### Finding a crystal with a wanted minimum direct gap among crystals that contain nitrogen

We calculate the minimum direct gap of 12 crystals that contain nitrogen with WC in GPAW, one candidate at a time, until one comes within 0.100 eV of 1.638 eV. We started from structures that had been relaxed with r2SCAN.

For every candidate the mean atomic mass is known in advance, as shown here.

```
candidate         mean atomic mass (u)
Ti2N2O (Cc)                       27.9
YAl5N6 (P-3m1)                    25.7
LiSi2N3 (Cmc2_1)                  17.5
AlGa5N6 (R3)                      38.3
Si2GeN4 (P2_1/m)                  26.4
CuCSN (P6_3mc)                    30.4
Si5GeN8 (Pm)                      23.2
Zr3Si3N8 (C2)                     33.6
Sc3AlN4 (C2/m)                    27.2
CuCNO (Cm)                        26.4
YGa5N6 (P-3m1)                    43.5
Al2Ga3InN6 (Cm)                   38.5
```

The search draws on a trend seen in earlier results for crystals that contain nitrogen: a higher mean atomic mass mostly comes with a smaller minimum direct gap.

For Si5GeN8, the first candidate, we get 4.165 eV. Above target. Going to a higher mean atomic mass, we calculate Zr3Si3N8 (33.6 u) and get 1.541 eV. The result lies within the tolerance, which makes this crystal the answer.